Target: a density of states near the Fermi level of 0.49 states/eV per atom, within 0.02 states/eV per atom, for one of 13 films that contain titanium. Calculations are done one at a time with LDA in CP2K 2026.2. From previous calculations, the mean nearest-neighbour distance of each candidate is listed below.

```
candidate,crystal structure,film,mean nearest-neighbour distance (Å)
Ti5Si3C2(010),–,"9 Å, C at the surface",2.11
ZrTiSi2(100),Pmn2_1,7.4 Å,2.47
TiN(110),rock salt,4.5 Å,2.03
TiSiGe(001),C2/c,6.5 Å,2.55
TiCu2(001),Cmcm,6.5 Å,2.53
Ti2C(001),Fd-3m,6.4 Å,2.05
TiAg(110),P4/nmm,6.1 Å,2.75
TiMo2S4(010),C2/m,6.3 Å,2.32
TiSi2(100),Fddd,6.0 Å,2.46
TiSi(100),Pnma,9.7 Å,2.42
Ti2AlMo(110),Heusler,8.9 Å,2.62
TiAl2(001),I4_1/amd,12.0 Å,2.68
ScTiN2(010),Pmmn,8.8 Å,2.07
```

Guide for the choice: in earlier results for films that contain titanium, mean nearest-neighbour distance and density of states near the Fermi level mostly rise together.

First candidate: TiSiGe(001), with a density of states near the Fermi level of 0.95 states/eV per atom. The result is above target. Next comes Ti5Si3C2(010), whose mean nearest-neighbour distance is smaller at 2.11 Å, and it gives 0.50 states/eV per atom. Close enough to 0.49 states/eV per atom, so this crystal is the answer. Stopped after two runs.